Using VASP 6.6.1 at the revTPSS level, I search 14 crystals that contain tantalum for a density of states near the Fermi level of 0.659 states/eV per atom, with a tolerance of 0.020 states/eV per atom, calculating one candidate at a time. For the crystal structures, I relied on a prior relaxation performed with PBE. Each candidate's mean atomic mass is known in advance, as listed in the following table.

| candidate | mean atomic mass (u) |
|---|---|
| TaMoCN (P3m1) | 76 |
| Ta3NbC4 (Pmmm) | 85 |
| Ta2AlCu (Pmmm) | 113 |
| Ba2TaSnO6 (P4/mmm) | 67 |
| Ta3NbSi4 (Pmmm) | 94 |
| TaPb2BiO6 (P4/mmm) | 90 |
| Ta3NbGe4 (Pmmm) | 116 |
| Ta2GeSn (P3m1) | 138 |
| TaO2 (rutile) | 71 |
| TaMnP (P4/nmm) | 89 |
| Ba2TaRuO6 (P4/mmm) | 65 |
| TaMo2 (Fmmm) | 124 |
| TaSbSe5 (I4mm) | 100 |
| Ta2NbSi6 (C222) | 69 |

In earlier results for crystals that contain tantalum, candidates with a higher mean atomic mass mostly showed a higher density of states near the Fermi level. I choose the next candidate accordingly.

Ba2TaRuO6 is calculated first and gives 0.239 states/eV per atom. The value lies below the target, so I select TaSbSe5, with a higher mean atomic mass of 100 u. I find 0.449 states/eV per atom. A linear estimate from the last two points gives a mean atomic mass of about 135 u. I therefore calculate Ta2GeSn, with 138 u the closest remaining, and get 1.317 states/eV per atom. A straight line through the last two results puts the target at a mean atomic mass of about 109 u. Of the remaining candidates, Ta2AlCu (113 u) comes closest and gives 0.531 states/eV per atom. The last two results, joined by a straight line, place the target at a mean atomic mass of roughly 117 u. I take Ta3NbGe4, whose mean atomic mass of 116 u is closest, and obtain 0.658 states/eV per atom. This crystal is the one sought, as its value is close enough to 0.659 states/eV per atom to meet the tolerance.